The goal here is to find, among 10 point defects in crystals that contain sulfur, a crystal with a change in volume per atom of 1.088 %, within 0.060 %. Each candidate is calculated separately with LDA in the unnamed plane-wave code. For each candidate we already have the distance to the site's neighbours from previous calculations:

```
candidate   crystal structure                                                               defect  mean distance to neighbours (Å)
In4SeS5                    C2                                           Ge-doped, cell of 40 atoms                           2.5442
MgSnTeS                   R3m                                           As-doped, cell of 52 atoms                           2.7251
Ti2Se3S                  P3m1                                           Te-doped, cell of 24 atoms                           2.7152
Hg6TeSe3S2               P3m1                                           Cl-doped, cell of 48 atoms                           2.8463
TaAu3Te2S2               Cmm2  Sb-doped, −0.8% biaxial strain in the (010) plane, cell of 32 atoms                           2.6729
SrCuSO                     Pm                                           As-doped, cell of 32 atoms                           2.2777
MnZnS2                 P4/mmm                                           Fe-doped, cell of 32 atoms                           2.4027
W2Se3S                   P3m1                                           Sb-doped, cell of 24 atoms                           2.7312
Cu2SnS3                    Cc                                                              5.56% P                           2.3348
Cd7Te2S5                  R3m                                           Bi-doped, cell of 42 atoms                           2.7553
```

For point defects in crystals that contain sulfur, a larger distance to the site's neighbours has mostly gone together with a larger change in volume per atom in earlier results, and this helps us decide which candidate to try.

1. The first candidate is Fe-doped MnZnS2, with a change in volume per atom of −0.551 %.
2. Since the result is below the target, we look for a larger distance to the site's neighbours. Cl-doped Hg6TeSe3S2, at 2.8463 Å, gives 1.104 %.

This crystal is the one we were looking for, so the search ends after two runs.